## The strain along [0001] under uniaxial stress at which Al2AsP (R3m) attains a specified volume per atom

For Al2AsP (R3m), the question is which strain along [0001] under uniaxial stress yields a volume per atom of 21.55 Å³, within 0.04 Å³. The answer is sought through r2SCAN calculations performed with GPAW. Results can be obtained at -3, -1.5, 0, +1.5 and +3 %. Intermediate or additional settings are not available.

A first calculation is made at 0 %, with the result 21.73 Å³.

At this stage the result is too high. It is known that stretching a crystal usually gives it more volume. The search therefore moves to -3 %, where the value is 21.35 Å³.

On a linear estimate from the last two runs, about -1.4 % is required. The run at -1.5 %, closest to this, gives 21.54 Å³.

The target is thereby reached within the tolerance, which ends the search after a total of three runs.